Using PBEsol in Quantum ESPRESSO 7.5, we calculate the maximum zone-centre phonon frequency without LO shift of 14 crystals of two elements one by one until a value of 164.35 cm⁻¹, within 10.00 cm⁻¹, is found.

Values of the volume per atom are already available for all candidates from earlier calculations and are summarized in the following table.

| candidate | volume per atom (Å³) |
|---|---|
| ZrO2 (Pca2_1) | 11.22 |
| Hf2Au (I4/mmm) | 19.79 |
| HfRh3 (Cu3Au type) | 14.74 |
| AuSn (NiAs type) | 22.49 |
| GaAs (rock salt) | 18.69 |
| TiMo (CsCl type) | 15.26 |
| Li3Zn (Fm-3m) | 15.80 |
| BaZn (CsCl type) | 31.41 |
| TaN (zinc blende) | 13.10 |
| YBi (rock salt) | 30.35 |
| VPt (P4/mmm) | 13.74 |
| AlW3 (Pm-3n) | 15.18 |
| ScP (rock salt) | 18.05 |
| NbW3 (Cu3Au type) | 16.45 |

The choice of the next candidate follows a tendency seen in earlier results for crystals of two elements, where a larger volume per atom mostly goes with a lower maximum zone-centre phonon frequency without LO shift.

The search begins with ZrO2. Its maximum zone-centre phonon frequency without LO shift is 712.05 cm⁻¹. Since the result is too high, the next candidate should have a larger volume per atom. We choose BaZn, with 31.41 Å³, and obtain 108.82 cm⁻¹. A linear estimate from the last two results places the target near a volume per atom of 29.55 Å³. The closest remaining candidate is YBi (30.35 Å³), which yields 147.09 cm⁻¹. Because this is too low, the search moves to AuSn, a crystal with a smaller volume per atom of 22.49 Å³. Its result is 163.13 cm⁻¹. This crystal is therefore the one that was sought, and the search ends after four runs.